Our task is to find the biaxial strain in the (001) plane at which MgO2 (Pa-3) has a mean nearest-neighbour distance of 1.663 Å, within 0.002 Å. We shall do this by running PBEsol calculations in VASP 6.6.1. Runs are possible at -4.5, -3, -1.5 and 0 %, and at no other settings in between or beyond these.

At 0 %, the first run comes out at 1.686 Å. So far the value is too high. Since stretching a crystal usually moves its atoms apart, the next setting to try is -3 %, which gives 1.663 Å. That falls within the tolerance, and the search is complete.